Which of 15 crystals that contain sulfur has a maximum zone-centre phonon frequency without LO shift of 301.43 cm⁻¹, within 30.00 cm⁻¹? To answer this, we calculated the maximum zone-centre phonon frequency without LO shift of the candidates one at a time, with PBE in the unnamed plane-wave code.

The table below lists the bulk modulus of the candidates, taken from calculations carried out earlier.

| candidate | bulk modulus (GPa) |
|---|---|
| Be3CdTe2S2 (R3m) | 60 |
| Sn3Se2S (Immm) | 50 |
| TiZnCS (R3m) | 62 |
| Sn2SeS (R-3m) | 51 |
| Be3Cd3Se5S (P3m1) | 55 |
| MnS (rock salt) | 53 |
| HfSO5 (Pnma) | 105 |
| Zn6Te2SeS3 (P31m) | 55 |
| Ca4NbBiS8 (C2/m) | 43 |
| Mg2ZnCdS4 (Pm) | 57 |
| Ge3Se2S (Immm) | 59 |
| CuHgTeS (P-4m2) | 52 |
| Cd6TeSe4S (P3m1) | 43 |
| ZnBe3Se3S (R3m) | 74 |
| Zn3Cd3TeSe3S2 (P31m) | 50 |

Within crystals that contain sulfur, earlier results show the bulk modulus and the maximum zone-centre phonon frequency without LO shift rising together for the most part, with a higher bulk modulus mostly meaning a higher maximum zone-centre phonon frequency without LO shift, and this informed the order of the search.

We began with Mg2ZnCdS4 and obtained a maximum zone-centre phonon frequency without LO shift of 344.10 cm⁻¹. With the value above the target, we moved to Zn6Te2SeS3, whose bulk modulus of 55 GPa is lower, and found 283.95 cm⁻¹. This is the crystal that was sought, so the search ended here after two runs.